The density of states near the Fermi level of crystals of space group P4/mmm that contain ruthenium: finding a suitable crystal

Among 13 crystals of space group P4/mmm that contain ruthenium, we seek one whose density of states near the Fermi level is 0.50 states/eV per atom, to within 0.03 states/eV per atom. Each candidate is calculated in turn with r2SCAN, using the unnamed plane-wave code.

The table below gives the mean atomic mass of every candidate, which is known beforehand.

```
candidate  mean atomic mass (u)
Ba2HfRuO6                  65.0
Sc3AuRu2                   89.0
AlRu3Mo2                   87.0
NiRuSi4                    45.4
Al3Cu2Ru                   51.5
NbIrRu2                   121.8
Ca2TiRuO6                  32.5
Ta2Al5Ru                   74.7
Al2NiRu                    53.4
Sr2RuSnO6                  49.1
Ba2ZrRuO6                  56.3
Ba2TiRuO6                  52.0
Ru2WMo                    120.5
```

For crystals of space group P4/mmm that contain ruthenium, earlier results indicate that the density of states near the Fermi level is mostly higher where the mean atomic mass is higher. The choice of candidate is guided accordingly. The first candidate is Ba2TiRuO6. Its density of states near the Fermi level comes out as 0.14 states/eV per atom. The result falls short of the target. We therefore turn to AlRu3Mo2, whose mean atomic mass is higher at 87.0 u, and obtain 0.86 states/eV per atom. A linear estimate from the last two results places the target near a mean atomic mass of 69.5 u. The closest remaining candidate is Ba2HfRuO6, with 65.0 u. It yields 0.19 states/eV per atom. From a linear estimate based on the last two results, the target should lie at a mean atomic mass of about 75.2 u. The nearest candidate left is Ta2Al5Ru (74.7 u), which gives 0.49 states/eV per atom. The value is within the tolerance of the target, and this crystal is the one sought.